The task is to find the biaxial strain in the (11-20) plane at which the band gap of ZrSi4GeN8 (R3m) reaches 1.123 eV, within 0.007 eV. We answer this with PBEsol calculations in SIESTA 5.4.2. All structures were first relaxed with PBE and then used as they were. Runs are limited to -1, 0, +1 and +2 %, and no other setting can be chosen.

A first run at 0 % yields 1.174 eV. The value is too high. With only one run we cannot tell the direction, so we try +1 % next and get 1.123 eV. With that, the target is reached within the tolerance and the workflow stops.